## Looking through crystals of three elements for a crystal of the right volume per atom

The question is which of 12 crystals of three elements has a volume per atom of 12.549 Å³, within 0.400 Å³. The volume per atom is calculated for one candidate at a time with LDA in GPAW. Here is the mean atomic mass of every candidate, which is already available.

| candidate | structure | mean atomic mass (u) |
|---|---|---|
| Ba2CuO3 | Immm | 64 |
| Ru2SiAs | Heusler | 76 |
| MgTiO3 | P4mm | 24 |
| TiGeO4 | I-4m2 | 31 |
| YRh3C | Pm-3m | 82 |
| InTl2I3 | Cmmm | 151 |
| NbCoSb | half-Heusler | 91 |
| ZrSiO4 | I-4m2 | 31 |
| Pt8Si5Ge3 | Pm | 120 |
| VCoSi | half-Heusler | 46 |
| BaHfH6 | C2/m | 40 |
| PtTeS | P6_3mc | 118 |

For crystals of three elements, earlier results show that those with a higher mean atomic mass mostly have a larger volume per atom. That helps decide which candidate to try next.

1. The first candidate is NbCoSb, with a volume per atom of 16.663 Å³.
2. Since the result is too high, I moved to a crystal with a lower mean atomic mass, namely Ru2SiAs (76 u), which gives 13.033 Å³.
3. The value is above the target. A crystal with a lower mean atomic mass is needed, so I took Ba2CuO3 (mean atomic mass of 64 u), and it gives 16.238 Å³.
4. The result for Ba2CuO3 moved away from the target, against the rule of thumb, so the mean atomic mass is not the only thing that matters here. Since the result is too high, I moved to a crystal with a lower mean atomic mass, namely BaHfH6 (40 u), which gives 9.043 Å³.
5. From a straight line through the two most recent results, the target should sit at a mean atomic mass of about 52 u. The best match left is VCoSi at 46 u, giving 12.578 Å³.

So this is the one, and the search ends after five runs.